**The formation energy across crystals that contain tellurium: finding a match**

Which of 11 crystals that contain tellurium has a formation energy of -0.4615 eV/atom, give or take 0.0300 eV/atom? To answer this, we calculate the formation energy of one candidate after another, using rVV10 in the unnamed code. The mean atomic mass of every candidate is known in advance and is given in the following table.

```
candidate	structure	mean atomic mass (u)
Ti4Te3Se4S	Pm	76.9
VWTe2S2	P3m1	92.4
Al4TeSeS2	P3m1	47.3
Zr2TeSe2S	P3m1	83.3
Ti3WTe2Se5S	P3m1	84.1
WMoTe3S	C2/m	115.8
W4TeSe7	Cm	118.0
ScInTe3	Cmc2_1	108.5
Sb2Te2Se	R-3m	115.5
Re2Mo2Te7Se	Pm	128.0
WMo3Te3Se5	P3m1	104.1
```

Earlier results for crystals that contain tellurium show that those with a higher mean atomic mass mostly have a higher formation energy, and we use this to guide the choice of candidates.

The first candidate is WMo3Te3Se5, and the calculation gives -0.3692 eV/atom. Too high. A crystal with a lower mean atomic mass should bring us closer, so we try VWTe2S2 with 92.4 u, which gives -0.4781 eV/atom. That makes this crystal the one sought, and no further candidates need to be checked.